Which of 12 crystals that contain magnesium has a minimum direct gap of 0.948 eV, within 0.100 eV? This is answered by calculating the minimum direct gap of one candidate at a time, with PBEsol in VASP.

Earlier calculations give the formation energy for every candidate, as shown in the following table.

| candidate | formation energy (eV/atom) |
|---|---|
| Mg5Zn3Se4S4 (Cm) | −1.0658 |
| Mg4HfSnO8 (C2/m) | −2.7442 |
| MgSn3O4 (Pm) | −1.5544 |
| Mg3ZnSi4N8 (P1) | −1.2246 |
| Mg5Cd3S8 (P-42m) | −1.1155 |
| MgCd3SeS3 (R3m) | −0.7886 |
| Mg3Cd3P4 (P-42m) | −0.1595 |
| MgGeO3 (R32) | −2.2115 |
| MgCd2HgSe4 (Cm) | −0.6268 |
| Mg2CdGeO4 (Cm) | −1.6721 |
| MgZn2Te3 (I-4m2) | −0.5258 |
| Mg3TeO6 (R-3) | −2.2460 |

Within crystals that contain magnesium, previous results show an opposite trend between the two properties: as the formation energy increases, the minimum direct gap mostly decreases. The next candidate is chosen with this in mind.

The first candidate is Mg5Zn3Se4S4, and its minimum direct gap comes out as 1.808 eV. To bring the result down, the search picks a crystal with a higher formation energy: MgZn2Te3 (−0.5258 eV/atom). It gives 1.449 eV. Too high, so the next choice is Mg3Cd3P4, whose formation energy is higher (−0.1595 eV/atom). The result is 0.411 eV. The closest result in this search was 1.449 eV, for MgZn2Te3. According to the results and the rule used to choose candidates, the wanted crystal would need a formation energy between −0.5258 eV/atom and −0.1595 eV/atom. Among the candidates not yet tried, none lies in that range, so the search closes without a match.